Finding the thickness of a film with (110) faces that gives Al4CoPtRu2 (P4/mmm) a chosen surface energy

The thickness of a film with (110) faces is adjusted until the surface energy of Al4CoPtRu2 (P4/mmm) lies within 0.002 J/m² of 2.213 J/m². Each run uses PBEsol as implemented in Quantum ESPRESSO. The search is restricted to 4.2, 6.3, 8.4 and 10.5 Å, since runs are possible at these settings alone.

A first calculation is made at 8.4 Å. It yields 2.208 J/m². The result lies below the target. To find the direction, a second run follows at 6.3 Å, giving 2.214 J/m². With this result, the target of 2.213 J/m² is met within the tolerance. The search is complete.